Which of 14 films with (100) faces has an ionisation energy of 6.03 eV, within 0.10 eV? Candidates are calculated one at a time with LDA in GPAW 26.7.0.

The following mean nearest-neighbour distances come from earlier calculations on the candidates.

| candidate | crystal structure | film | mean nearest-neighbour distance (Å) |
|---|---|---|---|
| Al3As2P(100) | I-4m2 | 9.9 Å | 2.379 |
| CsPbBr3(100) | I4/mcm | 4.0 Å | 2.984 |
| ScIn3Te4(100) | I-42m | 12.4 Å | 2.919 |
| ZnGeN2(100) | Pna2_1 | 13.5 Å | 1.851 |
| Ga2S3(100) | Imm2 | 12.6 Å | 2.229 |
| Bi2Se3(100) | Pnma | 11.6 Å | 2.754 |
| Zn3SeS2(100) | Imm2 | 5.7 Å | 2.261 |
| NaAlSi(100) | P4/nmm | 4.1 Å | 2.563 |
| Si3Ge2C(100) | I-4m2 | 3.6 Å | 2.067 |
| HfO2(100) | P4_2/nmc | 7.1 Å | 1.993 |
| GaTlSe2(100) | I4/mcm | 15.6 Å | 2.607 |
| In3As2P(100) | C2 | 18.9 Å | 2.547 |
| HfTiO4(100) | I-4m2 | 7.7 Å | 1.887 |
| HfGeO4(100) | Cmmm | 12.9 Å | 1.895 |

Among films with (100) faces, earlier results show that a larger mean nearest-neighbour distance mostly goes with a lower ionisation energy. This guides the choice of candidates. Ga2S3(100) comes first and gives 6.14 eV. This is too high, so the next candidate has a larger mean nearest-neighbour distance: Zn3SeS2(100), with 2.261 Å. It gives 6.01 eV. This crystal is the one sought, and the search ends.